Finding a crystal with a given density among crystals that contain tellurium

The aim is to identify, among 12 crystals that contain tellurium, one with a density of 5.60 g/cm³ (within 0.09 g/cm³), calculating candidates one after another with r2SCAN in GPAW.

Each candidate's mean atomic mass, known before the search, is shown below.

| candidate | mean atomic mass (u) |
|---|---|
| Li2HgSiTeSe3 (Cc) | 75.88 |
| Zn6Te4SeS (C222) | 84.48 |
| ZnTe (wurtzite) | 96.49 |
| Al2TeS (P4/mmm) | 53.41 |
| GeBi2Te4 (I-4m2) | 143.00 |
| CdCu2PbTe4 (I-42m) | 119.64 |
| Ge4TeSe2S (P4/mmm) | 76.02 |
| LiGa2AgTe4 (I-4) | 95.58 |
| MgHgTeSe (R3m) | 107.87 |
| Pb3Te2Se (P-3m1) | 159.30 |
| Ge2BiSb3Te8 (Cm) | 124.31 |
| Cu4SiSnTe6 (Cm) | 97.21 |

In earlier results for crystals that contain tellurium, a higher mean atomic mass usually came with a higher density. Candidates were selected with this in mind.

To begin, MgHgTeSe is taken, giving a density of 5.77 g/cm³.

The value lies above the target. The search therefore moves to Cu4SiSnTe6, whose mean atomic mass of 97.21 u is lower, and obtains 5.91 g/cm³.

This step, to Cu4SiSnTe6, took the result away from the target despite the rule of thumb, and the mean atomic mass is therefore not all that matters. As the value is above the target, LiGa2AgTe4 is chosen next for its lower mean atomic mass of 95.58 u, and it gives 5.25 g/cm³.

Since the value falls short, a candidate with a higher mean atomic mass comes next. That is ZnTe (96.49 u), which gives 5.65 g/cm³.

The search thus ends with this crystal, which meets the target within the tolerance.